Target: a minimum direct gap of 2.95 eV for HfTiO4 (C2/m), within 0.01 eV, set by biaxial strain in the (010) plane. Runs use optB88-vdW in CP2K 2026.2. The structures used here are those relaxed with PBE. Calculations are available only at 0, +1, +2 and +3 %.

Starting at 0 % gives 2.99 eV. With the first run at an extreme setting giving too high a value, the search can continue on one side only. It continues with +2 %, which gives 2.91 eV. The last two runs, joined by a straight line, reach the target at about +1.0 %. The run at +1 %, the nearest setting, yields 2.95 eV. The target 2.95 eV is met within the tolerance, which ends the search after three runs.